Using r2SCAN+rVV10 in the unnamed code, we look through 16 crystals of space group R-3 one by one for a maximum zone-centre phonon frequency without LO shift of 698.45 cm⁻¹, within 20.00 cm⁻¹. We already have the mean nearest-neighbour distances of all the candidates from earlier work:

| candidate | mean nearest-neighbour distance (Å) |
|---|---|
| GaInO3 | 1.98 |
| CrI3 | 2.73 |
| La2SnPbO6 | 2.17 |
| La2ZrPbO6 | 2.19 |
| ScCl3 | 2.49 |
| CrCl3 | 2.34 |
| Ba2LaTaO6 | 2.18 |
| Ag2ReCl6 | 2.40 |
| Ba2TaBiO6 | 2.17 |
| Li2ReCl6 | 2.39 |
| Cu2ReCl6 | 2.24 |
| CrBr3 | 2.50 |
| ScInO3 | 2.07 |
| La2TiPbO6 | 2.10 |
| Li2NbBiO6 | 1.96 |
| La2MnCdO6 | 2.03 |

For crystals of space group R-3, previous results suggest that the maximum zone-centre phonon frequency without LO shift is usually lower when the mean nearest-neighbour distance is larger. This steers the search.

A first calculation, for Ag2ReCl6, yields a maximum zone-centre phonon frequency without LO shift of 349.66 cm⁻¹. Since the value is too low, a crystal with a smaller mean nearest-neighbour distance comes next. That is La2MnCdO6, at 2.03 Å, and it yields 685.95 cm⁻¹. This crystal is the one sought, which ends the search after two runs.